# How to screen crystals of space group P-42m for a target lattice parameter c

This search goes through 9 crystals of space group P-42m to find one with a lattice parameter c of 4.61 Å, within 0.05 Å. The lattice parameter c is calculated with WC in GPAW 26.7.0, one candidate at a time.

Before starting, here is the mean atomic mass of each candidate, which is already known.

```json
[
  {"candidate": "Y2GaInN4", "mean atomic mass (u)": 52.30},
  {"candidate": "YAlGa2N4", "mean atomic mass (u)": 38.92},
  {"candidate": "AlGaB2As4", "mean atomic mass (u)": 52.25},
  {"candidate": "Al2GaInN4", "mean atomic mass (u)": 36.82},
  {"candidate": "Ga2CdSe4", "mean atomic mass (u)": 81.11},
  {"candidate": "GaInB2N4", "mean atomic mass (u)": 32.77},
  {"candidate": "AlGaB2P4", "mean atomic mass (u)": 30.28},
  {"candidate": "Sc2GaInN4", "mean atomic mass (u)": 41.31},
  {"candidate": "In2CdSe4", "mean atomic mass (u)": 93.99}
]
```

For crystals of space group P-42m, earlier results show a common pattern: when the mean atomic mass is higher, the lattice parameter c is mostly larger as well. Let's use that to pick candidates. To start, we calculate GaInB2N4 and obtain 4.46 Å. This is too low, so a crystal with a higher mean atomic mass is taken next: YAlGa2N4, with 38.92 u. It gives 4.62 Å. This is the crystal we were looking for, so the search is finished.